**Screening films with (10-10) faces by surface energy**

To find a crystal with a surface energy of 2.09 J/m² (within 0.07 J/m²) among 11 films with (10-10) faces, I ran SevenNet-0 calculations in SevenNet, one candidate after another. For each candidate, the mean nearest-neighbour distance is known from earlier work, and I've listed it below.

| candidate | crystal structure | film | mean nearest-neighbour distance (Å) |
|---|---|---|---|
| Ca2PbF6(10-10) | P-3m1 | 10.4 Å | 2.30 |
| AlN(10-10) | wurtzite | 10.7 Å | 1.85 |
| FePd(10-10) | NiAs type | 4.6 Å | 2.51 |
| Sn3Te2Se(10-10) | P-3m1 | 3.8 Å | 2.92 |
| MoP(10-10) | NiAs type | 5.5 Å | 2.44 |
| CuPt(10-10) | R-3m | 5.5 Å | 2.59 |
| AlInO3(10-10) | P6_3/mmc | 8.5 Å | 1.92 |
| CrMoC2(10-10) | P-3m1 | 7.3 Å | 2.03 |
| LiC6(10-10) | P6/mmm | 3.7 Å | 1.46 |
| Zr3CN2(10-10) | P-3m1 | 11.3 Å | 2.21 |
| HfN(10-10) | NiAs type | 13.5 Å | 2.24 |

Among films with (10-10) faces, a larger mean nearest-neighbour distance usually goes with a lower surface energy, at least in earlier results. That steered which candidates I picked.

The first candidate was LiC6(10-10), with a surface energy of 3.60 J/m².

Since the result is above the target, I picked CrMoC2(10-10), whose mean nearest-neighbour distance is larger, at 2.03 Å. It came out at 1.55 J/m².

A straight line through the last two results puts the target at a mean nearest-neighbour distance of about 1.88 Å. Of those left, AlN(10-10) comes nearest with 1.85 Å, and it gave 2.08 J/m².

This crystal fits the target, so no further candidates needed checking.